Among 8 crystals of space group Pm that contain nitrogen, we look for a density of 14.471 g/cm³, within 0.200 g/cm³. The density of each candidate is calculated in turn, with r2SCAN in the unnamed code. The table below lists the mean atomic mass of each candidate, which is already known.

```
candidate   mean atomic mass (u)
TaNb7C2N2                   73.6
Cu2SeC2SN2                  36.3
Ta7NbC2N2                  117.6
HfSi4GeN8                   34.0
GeSn5N8                     55.6
ZrSi4GeN8                   27.7
TiSi4GeN8                   24.6
GaAl3N4                     25.8
```

We can use what is known about crystals of space group Pm that contain nitrogen. In earlier results, those with a higher mean atomic mass mostly had a higher density, and we choose the next candidate accordingly.

For GeSn5N8, our first candidate, the calculation gives 5.840 g/cm³. To bring the result up, we pick a crystal with a higher mean atomic mass, namely Ta7NbC2N2 at 117.6 u. The calculation gives 14.340 g/cm³. So this crystal fits the target within the tolerance, and we stop here.